Goal for Sr2TiPbO6 (P4/mmm): find the pressure that gives a density of 6.616 g/cm³, to within 0.020 g/cm³. Runs are done in UPET at the PET-OMAD-S level. We can set up runs at 0, 2.5, 5 and 7.5 GPa and at no other setting.

Starting at 0 GPa, the calculation gives 6.513 g/cm³. Pressure raises the density. With the value too low, that points to 2.5 GPa as the next setting. Result: 6.620 g/cm³. Close enough to 6.616 g/cm³. Stopped after two runs.